The lattice parameter a of TiRu (CsCl type) is to reach 3.0475 Å, within 0.0020 Å, by a suitable choice of pressure. Calculations with r2SCAN in VASP find it. Runs are possible only at 0, 2.5, 5, 7.5 and 10 GPa.

Run 1, at 0 GPa, gives 3.0698 Å.

Because pressure usually shortens the lattice parameters, a result that is too high calls for 5 GPa next. It gives 3.0486 Å. This lies within the tolerance, so the search ends after two runs.